# Which of the crystals of space group I4/mmm reaches the wanted minimum direct gap

Among 11 crystals of space group I4/mmm, one with a minimum direct gap of 0.944 eV (tolerance 0.200 eV) is wanted. Candidates are calculated singly with PBE in VASP 6.6.1. For each candidate, the formation energy is already known from previous calculations:

```
candidate,formation energy (eV/atom)
Cd4CCl4,-0.28
K5Br4Cl,-1.86
Y2Sc2GaN5,-1.37
Sc2AlN3,-1.57
YIn2BN4,0.06
NaAgS,-0.63
CsRb3Br2F2,-2.13
Lu2MgO4,-3.09
Li5Br4Cl,-1.66
Bi2SeO2,-0.98
Ba3Sn2O7,-2.30
```

Earlier results for crystals of space group I4/mmm show that those with a higher formation energy mostly have a smaller minimum direct gap. This guides the choice of the next candidate.

Starting with YIn2BN4, we obtain a minimum direct gap of 0.301 eV. Since the value is too low, we choose Cd4CCl4, whose formation energy is lower at −0.28 eV/atom. The result is 0.826 eV. This crystal meets the target of 0.944 eV within tolerance, so the search stops.